A density of 10.912 g/cm³, within 0.200 g/cm³, is sought among 12 crystals that contain phosphorus. Candidates are calculated one after another with optB88-vdW in SIESTA. The table lists the candidates with their known mean atomic mass.

```
candidate,mean atomic mass (u)
NaPO3 (R3m),20
Ga4SbP3 (P-43m),62
NbP (WC type),62
Mn2PBr (P3m1),55
KPH2SO3 (Cm),19
Ga4P3N (P-43m),48
TaNb4P5 (C2/m),71
GaInAsP (Pmn2_1),73
GaBPN (P3m1),31
TaP (WC type),106
B2PN (P-6m2),17
Si3P4 (P6_3/m),30
```

Earlier results for crystals that contain phosphorus suggest a rule. A higher mean atomic mass mostly comes with a higher density. Candidates were chosen with this in mind. The search begins with NaPO3, which gives 2.458 g/cm³. The result is below the target. So the next candidate has a higher mean atomic mass: TaP, at 106 u. It gives 10.949 g/cm³. This crystal is therefore the one sought.